Which of 14 crystals of space group R3m has a Debye temperature of 696.80 K, within 20.00 K? We calculate the Debye temperature one candidate at a time with PET-OMat-S in UPET 0.3.1.

For each candidate, the mean atomic mass is already available, as shown in the following table.

```
candidate    mean atomic mass (u)
Ga7Sb2As2P3                 69.60
AlGa4Sb3As2                 82.10
AlGa3Sb3P                   79.05
AlGa4Sb2As3                 77.42
Al3Ga2As4P                  55.11
MgZnTeSe                    74.06
Al5As4P                     46.56
NbCu3Se3S                   69.06
NiSnAs2                     81.81
FeNi2Pt                     92.08
AlCoNi2                     50.83
AlGa2In2P5                  55.09
Zr2Ti2VN5                   39.92
Ta2Nb3V2C7                  59.04
```

Previous results for crystals of space group R3m suggest that their Debye temperature mostly falls as the mean atomic mass rises, being lower where the mean atomic mass is higher. This relation guided which candidates were tried. For the first candidate, AlGa4Sb3As2, the calculation gives 270.18 K. The value falls short of the target, so the next candidate has a lower mean atomic mass. This is Zr2Ti2VN5, with 39.92 u, and it gives 708.69 K. Its value matches the target of 696.80 K within the tolerance, so this crystal is the one the search was looking for.